Finding the biaxial strain in the (0001) plane that gives FeNi (R-3m) a chosen in-plane stress

The task is to find the biaxial strain in the (0001) plane at which FeNi (R-3m) has an in-plane stress of 2.543 GPa, within 0.500 GPa. The calculations use MACE-MPA-0 in MACE 0.3.16. Results can be obtained at -1.6, -0.8, +0.8 and +1.6 % only.

The first run is at +1.6 % and gives 4.835 GPa. So far the value is too high. It is known that more stretching needs more tensile stress. This points to +0.8 % as the next setting. The result is 2.511 GPa. The result is close enough to the target. No further runs are needed. For exactly 2.543 GPa, interpolation between the runs gives about +0.811 %.